Band gap as a selection criterion for crystals of space group I-4

The aim is to identify which of 14 crystals of space group I-4 has a band gap of 7.27 eV within 0.20 eV. Candidates are calculated one after another with PW91 in SIESTA.

The mean nearest-neighbour distance of each candidate, known from earlier calculations, is listed below.

\begin{tabular}{lr}
\hline
candidate & mean nearest-neighbour distance (Å) \\
\hline
BPO4 & 1.4931 \\
Zr2SiGeO8 & 1.8124 \\
AlIn2BN4 & 1.8055 \\
AlIn4Sb5 & 2.7945 \\
HgAl2Se4 & 2.4791 \\
Ga4SbAsP2 & 2.4543 \\
ZnGa2Se4 & 2.4747 \\
AlIn4As5 & 2.5912 \\
AlIn4P5 & 2.4937 \\
AlGaIn2N4 & 1.9964 \\
Ga2CdSe4 & 2.5017 \\
AlIn2SbN4 & 2.0579 \\
Ga2HgSe4 & 2.5031 \\
Si5GeN8 & 1.7656 \\
\hline
\end{tabular}

The choice of candidates is guided by earlier results for crystals of space group I-4, in which a larger mean nearest-neighbour distance mostly goes with a smaller band gap.

The calculation of ZnGa2Se4 is carried out first and gives 1.39 eV. The last result falls short of the target. A candidate with a smaller mean nearest-neighbour distance is therefore calculated: BPO4 (1.4931 Å), which yields 7.32 eV. With this result inside the tolerance, the crystal is identified as the one sought, after two runs.